The task is to find the biaxial strain in the (001) plane at which GeSnC14 (P-4m2) has a mean nearest-neighbour distance of 1.669 Å. A result within 0.001 Å counts. We use PBE in the unnamed code. The available settings are -1, -0.5, 0, +0.5 and +1 %. No values in between can be computed here.

Our starting point is −1 %. There the value is 1.665 Å. We are too low at the moment. Recall that stretching a crystal usually moves its atoms apart. This points us to 0 %, which gives 1.672 Å. Draw a straight line through the last two runs. It reaches the target at about −0.43 %. The nearest available setting is −0.5 %. It gives 1.669 Å. This is within the tolerance, and the search ends. In total we made three runs.